The biaxial strain in the (0001) plane required for a set band gap in BN (P6_3/mmc)

The task is to determine the biaxial strain in the (0001) plane that brings the band gap of BN (P6_3/mmc) to 3.831 eV, allowing a deviation of 0.020 eV. Each run is a PBEsol calculation in FLEUR MaX-R8.1. Before the calculations, each structure was relaxed using rev-vdW-DF2. Consider only -4.5, -3, -1.5 and 0 %, since runs at any other setting are not possible here.

Start with 0 %. The result is 3.462 eV. At the outermost setting the value is too low. The remaining candidates all lie on one side, and the next is -3 %. This run gives 3.704 eV. The line through the two most recent results meets the target at roughly -4.6 %. Rounded to an available setting, this is -4.5 %, giving 3.825 eV. The value is accepted. In total, three runs were made.